Candidates: 14 crystals of space group I-4. Wanted: a minimum direct gap of 1.4 eV, tolerance 0.1 eV. The minimum direct gap is computed candidate by candidate with PBEsol in the unnamed code.

Known formation energies from earlier calculations, listed by candidate:

```json
[
  {"candidate": "ZrHfSiGeO8", "formation energy (eV/atom)": -2.914},
  {"candidate": "ZnCuAgGeS4", "formation energy (eV/atom)": -0.427},
  {"candidate": "CuAuRe2O8", "formation energy (eV/atom)": -1.089},
  {"candidate": "AlAg2BS4", "formation energy (eV/atom)": -0.530},
  {"candidate": "LiGaSiSe4", "formation energy (eV/atom)": -0.685},
  {"candidate": "Al4GaN5", "formation energy (eV/atom)": -1.277},
  {"candidate": "Li2BeSnS4", "formation energy (eV/atom)": -0.979},
  {"candidate": "Ba2SiGeN4", "formation energy (eV/atom)": -0.883},
  {"candidate": "HfGe2SnO8", "formation energy (eV/atom)": -2.151},
  {"candidate": "Sc2TaVO8", "formation energy (eV/atom)": -3.065},
  {"candidate": "Na2AlGaS4", "formation energy (eV/atom)": -1.098},
  {"candidate": "GaCuSiSe4", "formation energy (eV/atom)": -0.439},
  {"candidate": "ZnGePbSe4", "formation energy (eV/atom)": -0.310},
  {"candidate": "ZnSnPbSe4", "formation energy (eV/atom)": -0.348}
]
```

Guide for this search: among crystals of space group I-4, those with a higher formation energy mostly have a smaller minimum direct gap. This comes from earlier results. The first candidate is ZnGePbSe4. Its minimum direct gap comes out as 1.1 eV. The value is too low, so the search moves to a lower formation energy. AlAg2BS4 has −0.530 eV/atom, and its result is 2.2 eV. The two latest results on a straight line point to a formation energy near −0.370 eV/atom. Of the remaining crystals, ZnSnPbSe4 is closest, with −0.348 eV/atom. It gives 1.2 eV. Linear estimate from the last two results: formation energy of about −0.384 eV/atom. Nearest remaining candidate: ZnCuAgGeS4, −0.427 eV/atom. Result: 0.3 eV. The rule of thumb fails for ZnCuAgGeS4. Other factors besides the formation energy matter. The search continues. Since the result is below the target, a crystal with a lower formation energy comes next. GaCuSiSe4, at −0.439 eV/atom, gives 1.4 eV. This is the crystal the search was for. The search ends.